**Finding the right strain along [001] under uniaxial stress for a chosen band gap in InP (zinc blende)**

Calculations with GLLB-SC, run in GPAW 26.7.0, are used here to find the strain along [001] under uniaxial stress that brings the band gap of InP (zinc blende) to 1.379 eV within 0.004 eV. Structural relaxation was done beforehand, with PBEsol. The search is confined to -2.25, -1.5, -0.75 and 0 %, as these are the only settings at which runs can be made.

At −0.75 %, the starting point, the result is 1.436 eV. This lies above the target. A second run at 0 % is needed to find the direction, and it gives 1.465 eV. By a linear estimate from the last two runs, the target lies near −2.22 %. The run at −2.25 %, the nearest setting available, gives 1.378 eV. That meets the target within the tolerance, so no further runs are needed.